Search over strain along [110] under uniaxial stress for a set mean nearest-neighbour distance in In4Sb3P (P-43m)

This brief seeks the strain along [110] under uniaxial stress that brings the mean nearest-neighbour distance of In4Sb3P (P-43m) to 2.6570 Å within 0.0005 Å, using LDA in the unnamed code. Calculations are restricted to -1.5, -0.75, 0, +0.75 and +1.5 %, with no values in between.

At 0 %, the first result is 2.6554 Å. The value so far is too low. Since stretching a crystal usually moves its atoms apart, the next setting is +1.5 %, which gives 2.6588 Å. A straight line through the last two runs reaches the target at about +0.71 %. The nearest available setting is +0.75 %, which gives 2.6571 Å. The search ends at +0.75 %: 2.6571 Å, within tolerance, after three runs.